## Screening crystals of space group P4/mmm by elastic constant C13

Among 14 crystals of space group P4/mmm, which one reaches an elastic constant C13 of 133.81 GPa, within 7.00 GPa? We calculate the elastic constant C13 with PBEsol in VASP 6.6.1, candidate by candidate. For each candidate, earlier calculations provide the formation energy. These values are collected below.

```
candidate  formation energy (eV/atom)
CdCoO2                         -0.623
Li5MoP2N                       -0.504
CoNi2Pt3                       -0.091
NbMo3                          -0.088
Cd2AsH                          0.190
TaNbAg2                         0.284
CaMg2SbN                       -0.838
CoRu2W                         -0.034
Co2NiSn                        -0.005
LuIn2Si                        -0.310
YBi2ClO4                       -2.141
CoNiSi2                        -0.471
InNi2Cu                        -0.089
Co2AgMo                         0.415
```

Among crystals of space group P4/mmm, a higher formation energy mostly goes with a higher elastic constant C13. Earlier results show this. It guides which candidate to try next.

We start with CoNi2Pt3. The result is 194.58 GPa. We are above the target. We pick a crystal with a lower formation energy. That is CdCoO2, with -0.623 eV/atom, and it gives 129.61 GPa. This crystal is the one sought. The search took two runs.